To find the crystal among 11 crystals that contain aluminium whose band gap is 1.89 eV, within 0.20 eV, the candidates were calculated one by one with VASP 6.6.1 at the HSE06 level. These calculations start from crystal structures which had been relaxed with r2SCAN beforehand.

The table below lists the known mean atomic mass of all the candidates.

```
candidate,structure,mean atomic mass (u)
Y3Ta2Al3O14,C2,42
LaAlSe3,cubic perovskite,81
LiAlSe2,R3m,48
Al2B6AsP7,P3m1,26
NbAl3,Cu3Au type,43
Sc3Al2BN6,Amm2,24
AlBO3,R-3c,17
Al2Ga2SbN3,Amm2,45
Al2InN3,Cmc2_1,35
BaZrAl2O6,P2_1/c,38
AlGaTlP3,P3m1,66
```

Among crystals that contain aluminium, previous results suggest that when the mean atomic mass is higher, the band gap is mostly smaller, so this relation was used to select candidates.

The first calculation was done for LaAlSe3, and the result is 0.00 eV. As this is too low, a crystal with a lower mean atomic mass was needed, so AlGaTlP3 (mean atomic mass of 66 u) came next and gave 1.34 eV. Because the last result is too low, LiAlSe2 was taken next, as its mean atomic mass of 48 u is lower, and the calculation gives 1.73 eV. With a result of 1.73 eV, LiAlSe2 meets the target of 1.89 eV, and the search was completed in three runs.